Search among crystals of three elements for a crystal with a given mean nearest-neighbour distance

We search 17 crystals of three elements for a mean nearest-neighbour distance of 2.113 Å, within 0.040 Å, with one PBE+D3(BJ) calculation in VASP per candidate. The known mean atomic mass of the candidates is as follows:

\begin{tabular}{lrr}
\hline
candidate & structure & mean atomic mass (u) \\
\hline
P2TeO8 & C2/m & 28.9 \\
CdPtH6 & R-3m & 39.2 \\
W4Te5Se3 & Pm & 134.2 \\
Sn3Se2S4 & P-1 & 71.4 \\
GeSiC2 & P-6m2 & 31.2 \\
NbSbCl8 & P2 & 49.8 \\
AlPS4 & P222 & 31.0 \\
Sn3Se4S2 & P-1 & 81.8 \\
WSnS4 & Cm & 71.8 \\
LiSbO2 & P4mm & 40.2 \\
TiTeS & P3m1 & 69.2 \\
Al2SeS & P6\_3mc & 41.2 \\
Sb2TeS2 & R3m & 87.0 \\
Ta4RuS8 & P-3m1 & 83.2 \\
CuBiSe2 & P3m1 & 107.6 \\
VTeSe & P-6m2 & 85.8 \\
NbSbF8 & Cmmm & 36.7 \\
\hline
\end{tabular}

The choice uses the trend found earlier for crystals of three elements: a higher mean atomic mass mostly comes with a larger mean nearest-neighbour distance.

The first candidate, Sb2TeS2, gives 2.819 Å.

This is too high, so a crystal with a lower mean atomic mass follows: P2TeO8 (28.9 u), which gives 1.573 Å.

From the last two results, a straight line suggests a mean atomic mass of about 54.1 u. NbSbCl8, with 49.8 u, is nearest among the rest and gives 2.371 Å.

The straight line through the last two results reaches the target near a mean atomic mass of 43.0 u. The nearest candidate left is Al2SeS (41.2 u), with 2.382 Å.

Contrary to the rule of thumb, the result moved away from the target with Al2SeS. Factors other than the mean atomic mass play a role, and we go on. Since the result is too high, we turn to a lower mean atomic mass and take AlPS4 (31.0 u). It gives 2.098 Å.

The search therefore ends here, with this crystal as the one sought.